Finding a wanted defect formation energy among point defects in crystals that contain scandium

The search covers 9 point defects in crystals that contain scandium for a defect formation energy of 12.71 eV, within 0.30 eV. Each candidate is run separately with PBE in the unnamed plane-wave code. The outward shift of the neighbours of every candidate is known from earlier calculations and listed below.

| candidate | crystal structure | defect | mean outward shift of neighbours (Å) |
|---|---|---|---|
| Sc3BiTe3Se2S | – | Se vacancy (next to 2 Bi and 4 Sc), sheet, cell of 19 atoms | -0.004 |
| Sc3AlN4 | I4/mmm | N vacancy (next to 1 Al and 5 Sc), cell of 31 atoms | 0.061 |
| ScGa2InSe6 | P-3m1 | Se vacancy (next to 1 Ga and 3 In), cell of 39 atoms | -0.359 |
| ScNbPb2O6 | Amm2 | Pb vacancy, cell of 29 atoms | 0.256 |
| LuScSi2O7 | C2 | O vacancy (site 3 of 4), cell of 32 atoms | -0.304 |
| LaSc2GaO6 | R3 | Sc vacancy (site 2 of 2), cell of 39 atoms | 0.278 |
| Sc3InN4 | C2/m | Sc vacancy (site 1 of 4), cell of 31 atoms | 0.164 |
| Sc2InN3 | Immm | Sc-on-In antisite, cell of 30 atoms | -0.062 |
| YSc4InN6 | C2 | In-on-Sc antisite (site 1 of 4), cell of 36 atoms | 0.064 |

For point defects in crystals that contain scandium, earlier results suggest that the defect formation energy is mostly higher where the outward shift of the neighbours is larger, so the choice follows the outward shift of the neighbours.

The Pb vacancy in ScNbPb2O6 comes first. Its defect formation energy is 4.36 eV. The result is too low. Next comes the Sc vacancy in LaSc2GaO6, whose outward shift of the neighbours is larger (0.278 Å). It gives 12.53 eV. This crystal fits the target, so the search stops here.